### Selection of a crystal by band gap from crystals that contain oxygen

Among 10 crystals that contain oxygen, a crystal with a band gap of 0.52 eV, within 0.10 eV, was sought. Candidates were calculated one after another with HSEsol in VASP. Before these calculations, all structures had been relaxed using r2SCAN+D3(BJ). The table below gave the known mean atomic mass of each candidate.

```
candidate	mean atomic mass (u)
Te2H3C4NO (P-1)	31
ZnSn3O4 (Pmm2)	61
CaHg2SnO5 (P3m1)	71
SnO (P4/nmm)	67
ScHO2 (Cmc2_1)	19
Cd2SO4 (P2/c)	46
Mg2CdSn5O8 (Pm)	55
ZnCdSnO3 (P4mm)	57
Cu2SO4 (P2/c)	32
V2O5 (Pmmn)	26
```

Earlier results for crystals that contain oxygen had shown that those with a higher mean atomic mass mostly had a smaller band gap. This guided the choice of candidates.

Calculation began with Mg2CdSn5O8, whose band gap came out at 0.67 eV.

The value lay above the target. ZnCdSnO3, with a higher mean atomic mass of 57 u, was calculated next and gave 0.58 eV.

This was the crystal that had been looked for, and the search ended.